Search over biaxial strain in the (001) plane for a set density in GeSb2Te3Se (Pm)

Calculations with rev-vdW-DF2, run in VASP, are used to find the biaxial strain in the (001) plane at which GeSb2Te3Se (Pm) has a density of 6.28 g/cm³ to within 0.01 g/cm³. The choice of setting is confined to -3, -2, -1 and 0 %.

Starting at 0 % gives 6.17 g/cm³. Current value: too low. As stretching a crystal usually lowers its density, the search turns to -2 %, which returns 6.28 g/cm³. That meets the target of 6.28 g/cm³ within the tolerance, and the search stops after two runs.